### Strain normal to the plane of HfO2 (P2_1/c) as a function of biaxial strain in the (010) plane

This search determines the biaxial strain in the (010) plane that gives HfO2 (P2_1/c) a strain normal to the plane of 0.559 % within 0.070 %. Each run is a PBEsol calculation in Quantum ESPRESSO 7.5. Only the following settings can be computed: -1, -0.5, +0.5 and +1 %.

A first run at +0.5 % yields -0.399 %.

The value so far is too low. Since a crystal that is stretched in a plane usually gets thinner across it, the next setting is -0.5 %, which gives 0.389 %.

The change was in the right direction but too small. A run further on, at -1 %, gives 0.759 %.

Between -1 % and -0.5 % no further setting is available, and the target of 0.559 % falls between their results. Neither is close enough. -0.5 % comes nearest with 0.389 %. A linear estimate puts the target at roughly -0.73 %.